The question here is which thickness of a film with (100) faces gives GaInN2 (Pmn2_1) a mean nearest-neighbour distance of 1.954 Å, within 0.001 Å. We calculate the mean nearest-neighbour distance with PET-OMat-S, using UPET. Only the settings 5.1, 6.8, 8.5 and 10.2 Å are open to us for calculations.

At 10.2 Å, our first run yields 1.979 Å. I start at one end of the range, and the result is too high. This leaves settings on one side only. With 6.8 Å, the value becomes 1.959 Å.

The last change helps but falls short, so the next run goes further, to 5.1 Å. It yields 1.955 Å. The search stops here, with three runs in total, because this value matches 1.954 Å closely enough.